**How the pressure must be set to reach the wanted width of the top valence band in PbTiO3 (cubic perovskite)**

The width of the top valence band of PbTiO3 (cubic perovskite) is to be brought to 1.29 eV, within 0.02 eV, by choosing the pressure. Each run is a PBE calculation in the unnamed code. Calculations can only be run at the following settings: -2, -1, 0, 0.9, 4.5, 9, 15, 22.5 and 30 GPa.

The first run, at 0 GPa, gives 1.20 eV.

Too low, but the direction cannot be judged from one point. A second run at -2 GPa gives 1.16 eV.

Linearly, the target would lie at about 4.50 GPa. The closest setting available is 4.5 GPa. It gives 1.28 eV.

This is within the tolerance of the target, so the search ends here.